Searching films with (100) faces for a wanted electron affinity

Which of 11 films with (100) faces has an electron affinity of 3.4 eV, within 0.1 eV? We calculate the electron affinity with LAK in VASP, one candidate at a time. The atomic positions and cell shapes were relaxed in advance, using PBEsol.

Earlier calculations provide the band gap of every candidate, as listed here.

```
candidate         crystal structure                    film  band gap (eV)
Zn5TeSeS3(100)                 Imm2                   5.9 Å           1.81
Ge2Sb2Te5(100)                  P-1                  10.2 Å           0.20
KCu3S2(100)                    C2/m                  13.2 Å           0.50
PbCl2(100)                     Pnma                  15.1 Å           3.35
GaInS2(100)                  Pmn2_1                   3.8 Å           1.55
LaCuSeO(100)                 P4/nmm                   8.0 Å           1.67
Cd2Hg3Te4Se(100)               Imm2                   4.6 Å           1.70
Al5Sb3As2(100)                I-4m2                   4.2 Å           1.67
BaPbH2Cl2(100)                    –  9 Å, Pb at the surface           2.64
Al2GaSb3(100)                  Imm2                   8.7 Å           0.99
Al6SbAs2P3(100)                  C2                  18.0 Å           1.34
```

Earlier results for films with (100) faces show that those with a larger band gap mostly have a smaller electron affinity. We use this to guide the choice among the candidates.

The first candidate is Ge2Sb2Te5(100), and its electron affinity comes out at 4.2 eV.

The result is above the target. We therefore move to a larger band gap and try Al2GaSb3(100) (0.99 eV), which gives 3.9 eV.

Joining the last two results with a straight line points to a band gap of about 2.31 eV. Among the remaining crystals, BaPbH2Cl2(100) is closest with 2.64 eV. It yields 2.5 eV.

Drawing a straight line through the last two results, we expect the target near a band gap of 1.58 eV. The closest remaining candidate is GaInS2(100), at 1.55 eV, which gives 4.3 eV.

From a straight line through the previous two results, the target should sit at a band gap near 2.10 eV. The best match left is Zn5TeSeS3(100), whose band gap is 1.81 eV, and it gives 3.4 eV.

So this crystal is the one we were searching for, and we can stop here.